Finding a crystal with a given electron affinity among sheets that contain sulfur

Using VASP with LDA, the electron affinity was computed candidate by candidate to find which of 12 sheets that contain sulfur comes to 6.476 eV within 0.060 eV. All crystal structures were relaxed beforehand with PBEsol.

From earlier calculations, the band gap is already known for every candidate. These values are collected below.

| candidate | band gap (eV) |
|---|---|
| Bi2S3 | 1.39 |
| NbRhS4 | 0.19 |
| RhSbS4 | 0.20 |
| HfSnS4 | 0.17 |
| GeSn2Se4S2 | 0.43 |
| ZrHf2SnS8 | 0.81 |
| SnPHS3 | 2.02 |
| BiSbS3 | 0.64 |
| Sn3Se4S2 | 0.77 |
| HfSn3Se6S2 | 0.19 |
| In2S3 | 1.63 |
| Ge3Sn3Se8S4 | 0.26 |

In earlier results for sheets that contain sulfur, a larger band gap usually came with a smaller electron affinity. Candidates were selected with this in mind.

1. For SnPHS3, the first candidate, the result is 3.917 eV.
2. Below target. Next is HfSnS4, chosen for its smaller band gap (0.17 eV), with the result 6.499 eV.

Because this result lies within the tolerance, this crystal is the one sought, identified after two runs.